Biaxial strain in the (001) plane as a control on the volume per atom of AlCoNi (Cm)

Which biaxial strain in the (001) plane gives AlCoNi (Cm) a volume per atom of 11.632 Å³, within 0.020 Å³? We answer this with PET-OMat-S calculations in UPET 0.3.1. We restrict the search to -2, -1, 0, +1 and +2 %, since these are the only settings at which a run is possible.

The first run, at 0 %, gives 11.586 Å³. So far the result is too low. We know that stretching a crystal usually gives it more volume. This points us to +2 %, and the run there gives 11.816 Å³. The results at 0 % and +2 % enclose the target. A run at +1 %, between them, gives 11.700 Å³. Settings 0 % and +1 % are neighbours, and their results bracket 11.632 Å³. Neither result is close enough. We report 0 % as the closest, at 11.586 Å³, and a linear interpolation puts the target near +0.4 %.